### A target longitudinal speed of sound among crystals of four elements

I wanted to find which of 9 crystals of four elements has a longitudinal speed of sound of 3.1 km/s, within 0.1 km/s, calculating the longitudinal speed of sound for one candidate at a time with PBEsol in the unnamed code. For every candidate, the mean atomic mass was known beforehand. It is listed below.

| candidate | structure | mean atomic mass (u) |
|---|---|---|
| BaSrCd4P4 | C2/m | 79.85 |
| MgSnAsP | R3m | 62.23 |
| Sc2GaIn2N5 | Cm | 45.93 |
| HfAlCoRh | P4mm | 91.83 |
| Zn2Ge2Sb3P | C2 | 84.03 |
| ZrAlWC | P-6m2 | 78.51 |
| Sr2TiNbO6 | P4/mmm | 41.20 |
| ZnCdHgTe3 | Imm2 | 126.86 |
| LaGa2Ag3O6 | C2/m | 58.16 |

Earlier results for crystals of four elements link the two properties: a higher mean atomic mass mostly means a lower longitudinal speed of sound. I pick the candidate accordingly.

I started with Sc2GaIn2N5 and obtained 7.1 km/s. The result is above the target. Next came HfAlCoRh, with a higher mean atomic mass of 91.83 u, which gave 5.1 km/s. Since the value exceeds the target, I took ZnCdHgTe3, whose mean atomic mass is higher at 126.86 u. The result was 3.2 km/s. That matches the target of 3.1 km/s within the tolerance, so this is the crystal I was after.